Question: at which strain along [110] under uniaxial stress does the uniaxial stress of AlSb (zinc blende) reach 0.862 GPa, within 0.080 GPa? Calculations with BLYP in VASP 6.6.1 answer it. Only the following settings are available: -1.5, -0.75, +0.75 and +1.5 %.

The search begins at +0.75 %, with a result of 0.409 GPa. Because more stretching needs more tensile stress and the current value is too low, the next setting to try is +1.5 %. This yields 0.826 GPa. The target was 0.862 GPa. This result is within the tolerance, so the search ends.